Finding a crystal with a set band gap among crystals that contain germanium

Among 15 crystals that contain germanium, we looked for a band gap of 4.54 eV to within 0.20 eV, calculating one candidate at a time with r2SCAN in VASP 6.6.1. Before these calculations, all structures had already been relaxed with PBE.

We used the known mean atomic mass of the candidates, listed here.

\begin{tabular}{lrr}
\hline
candidate & structure & mean atomic mass (u) \\
\hline
Si5Ge8Sn3 & Pmm2 & 67 \\
HfSi2GeO8 & C2 & 36 \\
Si3Ge5 & P3m1 & 56 \\
Hf2SiGeO8 & Cm & 49 \\
ZrGe2SnO6 & P4/mmm & 45 \\
Si3Ge5 & Cm & 56 \\
PbGeO3 & R32 & 66 \\
AuHgGe8 & C222 & 98 \\
Si4Ge3C & P3m1 & 43 \\
MgZnGe2O6 & R3 & 33 \\
SiGeO4 & Ima2 & 27 \\
CsGeCl3 & R3m & 62 \\
Hf2GeSnO8 & Cmm2 & 56 \\
Ni2Pt4Ge3 & Amm2 & 124 \\
Ni2Pd2Si3Ge & Pm & 61 \\
\hline
\end{tabular}

Earlier results had shown that, for crystals that contain germanium, the mean atomic mass and band gap mostly move in opposite directions, a higher mean atomic mass going with a smaller band gap. This informed the choice.

A first calculation for Si3Ge5 (Cm) gave 0.45 eV. This was too low, so a crystal with a lower mean atomic mass came next: SiGeO4, whose mean atomic mass is 27 u. It gave 4.66 eV. That matched the target of 4.54 eV, and no further crystals were checked.